**Target formation energy: a search among crystals that contain titanium**

The aim is to find, among 10 crystals that contain titanium, one with a formation energy of −0.897 eV/atom within 0.060 eV/atom. Candidates are calculated one by one using PBEsol in the unnamed plane-wave code. For reference, the table below lists the volume per atom of every candidate, taken from earlier calculations.

```
candidate	volume per atom (Å³)
ZrHfTi2MoN5 (Cm)	10.40
Ti3MoN4 (Pmmm)	9.42
HfTi2O5 (Cm)	11.57
Ti2Al3Ni (Pmm2)	14.54
TiW7 (Pm-3)	15.89
Ti2SnPb3O9 (Cmmm)	12.56
Hf2Ti3N5 (I4/mmm)	10.26
Ti2PtMo (Heusler)	14.99
Ti3CrCN3 (Cm)	9.17
Ti2GeC (P6_3/mmc)	13.00
```

In earlier results for crystals that contain titanium, crystals whose volume per atom is larger mostly have a formation energy that is higher as well. This trend steers the search.

For the first candidate, Ti3MoN4, the result is −1.533 eV/atom. The result lies below the target. We therefore move to a larger volume per atom and try HfTi2O5 (11.57 Å³), which gives −3.092 eV/atom. This goes against expectation: HfTi2O5 brings the value further from the target, so factors other than the volume per atom play a part. The search proceeds. Since the value is too low, TiW7 is tried next because of its larger volume per atom of 15.89 Å³. Its result is 0.086 eV/atom. Linear estimate for the volume per atom at the target: about 14.55 Å³. Nearest remaining candidate: Ti2Al3Ni, at 14.54 Å³, giving −0.431 eV/atom. From the last two results, a linear estimate places the target at about 13.32 Å³ in volume per atom. Among those left, Ti2GeC is nearest, with 13.00 Å³, and returns −0.913 eV/atom. This crystal meets the target of −0.897 eV/atom, which concludes the search after five runs.